**Matching a target volume per atom within crystals that contain cadmium**

I search 11 crystals that contain cadmium for a volume per atom of 27.2 Å³ ± 0.7 Å³, calculating one candidate after another with PET-OMAD-S+D3(BJ) in UPET.

Below, I list the known mean atomic mass of every candidate.

| candidate | structure | mean atomic mass (u) |
|---|---|---|
| CdTe | wurtzite | 120.0 |
| ZnCdTeSe | P3m1 | 96.1 |
| Cd4Te3S | P-43m | 108.1 |
| Cd2SeS | R3m | 84.0 |
| CdS | wurtzite | 72.2 |
| CdSiAs2 | I-42d | 72.6 |
| CdMoTeO6 | P-42_1m | 48.0 |
| ZnCdTeSe | R3m | 96.1 |
| Sc4ZnCdO8 | F-43m | 34.7 |
| Cd2PI | P3m1 | 95.7 |
| ZnCd3S4 | P-43m | 66.4 |

Within crystals that contain cadmium, earlier results link a higher mean atomic mass to a larger volume per atom in most cases. I let this steer the search.

First, Cd4Te3S: 30.5 Å³.

Too high. I pick ZnCdTeSe (P3m1), with a lower mean atomic mass of 96.1 u, and get 27.1 Å³.

That puts it within the tolerance of the target, so this is the crystal sought, found after two runs.